# Which of the crystals of the CsCl type meets the Young's modulus requirement

This memo describes a search among 9 crystals of the CsCl type for a crystal whose Young's modulus is 208 GPa, within 6 GPa. Each candidate is calculated in turn with vdW-DF-cx in SIESTA 5.4.2. Previous calculations provide the mean nearest-neighbour distance for all candidates, summarised here.

```
candidate  mean nearest-neighbour distance (Å)
LuMg                                      3.19
VRu                                       2.58
VFe                                       2.47
TaNb                                      2.84
AlCo                                      2.46
LuAu                                      3.01
FeRh                                      2.58
MnCo                                      2.44
VMn                                       2.46
```

Earlier results for crystals of the CsCl type show that those with a larger mean nearest-neighbour distance mostly have a lower Young's modulus. This guides the choice of candidates.

1. A first calculation for VMn gives a Young's modulus of 355 GPa.
2. The result is above the target. We therefore move to a crystal with a larger mean nearest-neighbour distance, namely TaNb (2.84 Å), which gives 136 GPa.
3. Since the value is too low, the next choice is VRu, with a smaller mean nearest-neighbour distance of 2.58 Å. The result is 212 GPa.

That value is close enough to 208 GPa, so this crystal is the one sought, found after three runs.